At which biaxial strain in the (001) plane does the density of Cu3AuSn4 (P2/m) reach 8.740 g/cm³, within 0.006 g/cm³? This is answered here by calculations with SevenNet-0 in SevenNet 0.13.0. The data set covers the settings -0.8, 0, +0.8 and +1.6 % and no others.

The first run, at +1.6 %, gives 8.703 g/cm³.

Because stretching a crystal usually lowers its density, a result that is too low tells us which side to search on. The next run uses +0.8 % and gives 8.742 g/cm³.

That result is close enough to the target of 8.740 g/cm³, and no further runs are needed.

An interpolation between the runs puts the exact value of 8.740 g/cm³ at about +0.841 %.